Among 14 films with (11-20) faces that contain phosphorus, which has an electron affinity of 4.4 eV? We accept a deviation of 0.1 eV. The electron affinity comes from LDA calculations in SIESTA, one candidate at a time. The structures were relaxed beforehand with PBEsol. We already know the band gaps from earlier calculations. They are:

| candidate | crystal structure | film | band gap (eV) |
|---|---|---|---|
| Ga2AsP(11-20) | R3m | 3.9 Å | 1.7 |
| In2AsP(11-20) | R3m | 8.5 Å | 1.1 |
| Ga3In2P5(11-20) | R3m | 4.0 Å | 1.8 |
| GaBP2(11-20) | P3m1 | 7.0 Å | 0.9 |
| ZnGeAsP(11-20) | R3m | 7.8 Å | 0.4 |
| GaInP2(11-20) | P3m1 | 4.0 Å | 1.8 |
| Al2AsP(11-20) | R3m | 9.9 Å | 0.8 |
| Al2GaAs2P(11-20) | P3m1 | 5.9 Å | 0.3 |
| AlGaPN(11-20) | R3m | 8.6 Å | 0.3 |
| Ga4InP5(11-20) | R3m | 7.8 Å | 1.2 |
| Al3In2AsP4(11-20) | R3m | 4.0 Å | 2.0 |
| AlGaSbP(11-20) | P3m1 | 8.2 Å | 1.2 |
| GaAlP2(11-20) | P3m1 | 5.8 Å | 1.1 |
| AlGa2In2P5(11-20) | R3m | 7.9 Å | 1.2 |

For films with (11-20) faces that contain phosphorus, earlier results show that a larger band gap mostly goes with a smaller electron affinity. This guides the choice.

We start with Al3In2AsP4(11-20), which gives 3.7 eV. The result falls short of the target, so a smaller band gap is needed. In2AsP(11-20) has 1.1 eV and gives 4.0 eV. Since the value is too low, the next candidate has a smaller band gap. That is Al2AsP(11-20), with 0.8 eV. Its result is 4.7 eV. The last two results, joined by a straight line, point to a band gap of about 0.9 eV. Nearest among the remaining crystals is GaBP2(11-20), with 0.9 eV. Its result is 4.4 eV. So this crystal is the one. The search took four runs.